Among 10 crystals of space group C2, one with an effective electron mass of 0.497 mₑ (tolerance 0.020 mₑ) is sought. Each candidate is calculated in turn with PBEsol in VASP.

From earlier calculations, the candidates have the following minimum direct gaps.

| candidate | minimum direct gap (eV) |
|---|---|
| HfSi2Ge3N8 | 1.85 |
| LiIn5Te8 | 0.43 |
| ZrSi2O6 | 5.41 |
| AlGa3Ag4S8 | 1.15 |
| SiS2 | 2.38 |
| MgCdAs2O7 | 2.47 |
| Si3CO8 | 5.84 |
| Al2B3N5 | 3.67 |
| Sn3CO8 | 1.77 |
| Al2GaIn2Sb5 | 0.43 |

For crystals of space group C2, earlier results link a larger minimum direct gap mostly to a larger effective electron mass. The next candidate is picked accordingly.

1. First: HfSi2Ge3N8, giving 0.345 mₑ.
2. Too low. Next is Al2B3N5, whose minimum direct gap is larger (3.67 eV). Result: 0.396 mₑ.
3. Too low, hence ZrSi2O6, with minimum direct gap 5.41 eV, which is larger. It gives 0.600 mₑ.

After three runs, the search ends without a match for 0.497 mₑ. By the results and the guiding rule, the minimum direct gap should fall between 3.67 eV and 5.41 eV. No untried candidate has a minimum direct gap there. The nearest result was that of Al2B3N5, at 0.396 mₑ.